To find the pressure at which the density of K3Bi (P6_3/mmc) comes to 3.22 g/cm³ (within 0.04 g/cm³), I ran r2SCAN calculations in VASP. As for the grid, it covers 0, 1, 2 and 4 GPa and nothing in between, since no other settings could be run.

I began at 0 GPa and got 3.00 g/cm³. So far the result is too low, and pressure raises the density. That points to 2 GPa, and running it gave 3.41 g/cm³. Drawing a straight line through the last two points puts the target near 1.1 GPa. At 1 GPa, the closest setting available, the result is 3.22 g/cm³. With that, the target is met within tolerance and no further runs are needed.